Target: a longitudinal speed of sound of 5.66 km/s for Ti3VO8 (Cm), with a tolerance of 0.10 km/s. The setting to vary is the share of Ti replaced by Hf, and the calculations use SevenNet-0 in SevenNet 0.13.0. Only the settings 0, 33.3, 66.7 and 100 % are available, so the search is limited to these values.

The first run, at 100 %, gives 5.45 km/s. The value from the first run, made at the extreme setting, is too low. With only one direction left, we take 66.7 % next. The result is 6.02 km/s. Neither 66.7 % nor 100 % gives a result within the tolerance, although the target of 5.66 km/s lies between them and they are neighbours. The better of the two is 100 % with 5.45 km/s. A straight line through both results crosses the target near 88 %.